At what biaxial strain in the (0001) plane does the density of states near the Fermi level of Zr4Ge3Sn (P3m1) come to 0.614 states/eV per atom, within a tolerance of 0.005 states/eV per atom? Calculations with PBEsol in Quantum ESPRESSO are used to find out. Calculations for this entry are available only at -1.2, 0, +1.2 and +2.4 %.

The opening run is made at +2.4 % and comes out at 0.713 states/eV per atom. Too high at the extreme setting, so the next run moves inward. At +1.2 % the result is 0.675 states/eV per atom. By a linear estimate from the last two runs, the target should lie near -0.7 %. Using the closest available setting, -1.2 %, gives 0.612 states/eV per atom. This meets the target of 0.614 states/eV per atom within the tolerance, and the search is complete.

All runs from the steps above are collected in the table below, kept in the order in which they were done.

| strain (%) | DOS within 0.2 eV of the Fermi level (states/eV per atom) |
|---|---|
| 2.4 | 0.713 |
| 1.2 | 0.675 |
| -1.2 | 0.612 |